At which pressure does WMoTe4 (P-6m2) have a minimum optical phonon frequency of 28.2 cm⁻¹, within 0.7 cm⁻¹? We answer this question with rev-vdW-DF2 calculations in CP2K. Only the settings 0, 1.5, 3, 4.5 and 6 GPa are open to us for calculations.

The search starts at 1.5 GPa, where the result is 26.8 cm⁻¹.

This is too low, and one run does not show which way to move, so we make a second run at 3 GPa. It gives 30.3 cm⁻¹. The search ends here without a setting that works. Between 1.5 GPa and 3 GPa the result crosses 28.2 cm⁻¹, but both values fall outside the tolerance. Of the two, 1.5 GPa comes closest with 26.8 cm⁻¹. A straight line between them hits the target at roughly 2.1 GPa.